## Setting the uniaxial stress of NiGe (Pnma) through the choice of strain along [001] under uniaxial stress

Find the strain along [001] under uniaxial stress for which the uniaxial stress of NiGe (Pnma) is -2.039 GPa, to within 0.200 GPa. The uniaxial stress comes from PET-OMAD-S calculations in UPET 0.3.1. The available settings are -2, -1, +1 and +2 %. There are no runs at any other setting.

The first run is at +2 % and gives 1.882 GPa.

The value so far is too high. Since more stretching needs more tensile stress, the next setting to try is -1 %, on the side that this points to. It gives -1.071 GPa.

On a straight line through the last two results, the target sits at about -2.0 %. At -2 %, the nearest setting, we get -2.062 GPa.

This lies within the tolerance of the target, and the search is done.